Search among crystals of three elements for a wanted elastic constant C44

This search went through 14 crystals of three elements to find one with an elastic constant C44 of 55.9 GPa, within 5.0 GPa, with the elastic constant C44 obtained for each candidate in turn from PET-OMat-S calculations in UPET.

Before the search began, we collected the mean nearest-neighbour distance of each candidate from earlier calculations, as shown in the table.

```
candidate  structure  mean nearest-neighbour distance (Å)
LuGa2Pt       P4/mmm                                 2.89
Ta2MoC3       I4/mmm                                 2.19
TaAl2Co       I4/mmm                                 2.71
InAgSn          P3m1                                 2.98
Zr4CN3        I4/mmm                                 2.30
Cu2PdSn      Heusler                                 2.70
LaPd2Ge3      P6/mmm                                 2.78
Sc3GaN4       P4/mmm                                 2.19
YScPb         I4/mmm                                 3.14
TiAlCo          P3m1                                 2.51
Cd5Se2S3       I-4m2                                 2.61
Ti4Co3Ni       Im-3m                                 2.58
Zn2HgS3        I-4m2                                 2.40
MnFe2Co       P4/mmm                                 2.45
```

Earlier results for crystals of three elements showed that those with a larger mean nearest-neighbour distance mostly had a lower elastic constant C44, and this guided the choice of candidates. The first candidate was InAgSn, whose elastic constant C44 came out at 12.7 GPa. Because the last result was too low, TaAl2Co, with a smaller mean nearest-neighbour distance of 2.71 Å, was calculated next and gave 51.5 GPa. This was the crystal we had been looking for, and the search ended there.